We search 11 crystals that contain indium for a longitudinal speed of sound of 4.2 km/s, within 0.1 km/s, using PBE calculations in VASP 6.6.1, one candidate after another.

For each candidate, the volume per atom was obtained in earlier calculations. The values are collected here.

<table>
<tr><th>candidate</th><th>volume per atom (Å³)</th></tr>
<tr><td>AlIn3Sb2P2 (Amm2)</td><td>29.58</td></tr>
<tr><td>AlInSbAs (Pmm2)</td><td>29.66</td></tr>
<tr><td>In3SbAsP (Imm2)</td><td>30.69</td></tr>
<tr><td>Sc2GaInO6 (P-3m1)</td><td>12.62</td></tr>
<tr><td>GaInAsN (I2_12_12_1)</td><td>19.45</td></tr>
<tr><td>AlGaIn2N4 (P-42m)</td><td>13.46</td></tr>
<tr><td>Al2In2AsP3 (Cmm2)</td><td>24.12</td></tr>
<tr><td>AlInBi2 (P3m1)</td><td>36.57</td></tr>
<tr><td>Ga2InP3 (P6_3mc)</td><td>22.68</td></tr>
<tr><td>In4PN3 (P-43m)</td><td>18.39</td></tr>
<tr><td>InBi (wurtzite)</td><td>40.16</td></tr>
</table>

To pick the next candidate, we use a trend seen in earlier results for crystals that contain indium: a larger volume per atom mostly comes with a lower longitudinal speed of sound.

The search begins with AlGaIn2N4, whose longitudinal speed of sound is 6.5 km/s. That is too high, so the next candidate should have a larger volume per atom: AlInSbAs, with 29.66 Å³. It gives 4.2 km/s. Here the search ends, since this is the crystal we wanted.